Among 9 crystals of space group Cm, we searched for one with a formation energy of -0.45 eV/atom, within 0.07 eV/atom, calculating one candidate at a time with MACE at the MACE-MPA-0 level.

For each candidate, the table below gives the mean nearest-neighbour distance obtained in earlier calculations.

| candidate | mean nearest-neighbour distance (Å) |
|---|---|
| ZnHg3Se2S2 | 2.515 |
| Si4GeSn2PbO16 | 1.855 |
| Bi2Sb2Te4SeS | 2.982 |
| HfCd2SiO6 | 1.966 |
| Al3InS6 | 2.312 |
| Sn4TeSe2S5 | 2.656 |
| SiGe2PbSe5 | 2.554 |
| Fe3NiP4 | 2.250 |
| Ga2In6SbAsP6 | 2.521 |

For crystals of space group Cm, earlier results indicate that the formation energy is mostly higher where the mean nearest-neighbour distance is larger. We use this to guide the choice.

1. The first candidate is SiGe2PbSe5, with a calculated formation energy of -0.22 eV/atom.
2. The value lies above the target, and the next candidate, ZnHg3Se2S2, has a smaller mean nearest-neighbour distance of 2.515 Å. It yields -0.30 eV/atom.
3. With the result above the target, we turned to Al3InS6, whose mean nearest-neighbour distance of 2.312 Å is smaller, and found -0.90 eV/atom.

The search therefore concludes without finding a suitable crystal. According to the guiding rule and the values obtained so far, the mean nearest-neighbour distance of the wanted crystal should lie between 2.312 Å and 2.515 Å, but every untried candidate lies outside this window. The nearest value, -0.30 eV/atom, was found for ZnHg3Se2S2.